This search aims to find the strain along [0001] under uniaxial stress at which AlB2AsP2 (P3m1) attains a density of 3.296 g/cm³, to within 0.004 g/cm³, using TPSS calculations in VASP. Only the settings -1.2, 0, +1.2 and +2.4 % were available for the calculations, and any answer must be drawn from them.

A first calculation at 0 % gives 3.353 g/cm³.

The value so far was too high. Because stretching a crystal usually lowers its density, the next run used +1.2 %, which gave 3.326 g/cm³.

The straight line through the two latest points crosses the target at about +2.5 %, and the nearest available setting, +2.4 %, yields 3.298 g/cm³.

The result falls within the tolerance, which ends the search after three runs.

The table below lists every run described above, in the order in which it was made.

| strain (%) | density (g/cm³) |
|---|---|
| 0 | 3.353 |
| 1.2 | 3.326 |
| 2.4 | 3.298 |